## Finding the biaxial strain in the (0001) plane at which GaN (wurtzite) reaches a set minimum direct gap

I search for the biaxial strain in the (0001) plane that gives GaN (wurtzite) a minimum direct gap of 2.71 eV (tolerance 0.02 eV), calculating with G0W0@PBE in ABINIT 10.8.3. Structure relaxation was done earlier, with PBEsol. I can only run the calculations at -1.5, -0.75, 0, +0.75 and +1.5 %.

Starting point: 0 %, giving 2.92 eV. That is too high, and one run does not tell me which way to move, so I try +0.75 % next. It gives 2.83 eV. Drawing a straight line through the last two results, I expect the target near +1.75 %. I run the closest setting, +1.5 %, and get 2.70 eV. That is within the tolerance, so I stop here after three runs.